### Finding the pressure that gives CaSe (rock salt) the wanted density

Here's the question: at which pressure does the density of CaSe (rock salt) reach 4.17 g/cm³, to within 0.01 g/cm³? We answer it with PBEsol calculations in VASP. Our options for the calculation are 0, 1, 2 and 4 GPa. Any answer has to be one of these.

Our first run is at 0 GPa, and it returns 3.90 g/cm³.

With the value too low, and given that pressure raises the density, the next setting to try is 1 GPa. It gives 3.97 g/cm³.

Drawing a straight line through these two points, the target falls at roughly 3.9 GPa. We go to 4 GPa, the closest setting we can use, and get 4.17 g/cm³.

Here the result is inside the tolerance, and the search is done after three runs.